For 12 crystals of space group I4/mcm that contain tellurium, the question is which one reaches a density of 6.656 g/cm³ within 0.100 g/cm³. One candidate after another is calculated with PET-MAD-S 1.6, using UPET. The mean atomic mass is already known for every candidate and is listed below.

| candidate | mean atomic mass (u) |
|---|---|
| GaAgTe2 | 108.2 |
| KInTe2 | 102.3 |
| GaTe | 98.7 |
| AlAuTe2 | 119.8 |
| NaInTe2 | 98.3 |
| LiGaTe2 | 83.0 |
| GaHgTe2 | 131.4 |
| InTlTe2 | 143.6 |
| NaGaTe2 | 87.0 |
| LiInTe2 | 94.2 |
| InTe | 121.2 |
| ZnPbTe2 | 131.9 |

Previous results show a trend within crystals of space group I4/mcm that contain tellurium: a higher mean atomic mass mostly goes with a higher density. The search uses this to choose.

First in line is NaInTe2. Its calculated density is 5.201 g/cm³. The value is below the target. Moving to a higher mean atomic mass, the search turns to InTe (121.2 u), which gives 6.070 g/cm³. A straight line through the last two results places the target at a mean atomic mass of about 136.6 u. Of the remaining candidates, ZnPbTe2 comes closest (131.9 u), and it gives 7.621 g/cm³. This is too high, so a crystal with a lower mean atomic mass comes next: GaHgTe2, whose mean atomic mass is 131.4 u. It gives 7.617 g/cm³. The search ended without a match. Based on the results gathered and the rule that guided the search, the wanted crystal was expected to have a mean atomic mass between 121.2 u and 131.4 u, yet none of the untried candidates fell within that range. The closest result was that of InTe, at 6.070 g/cm³.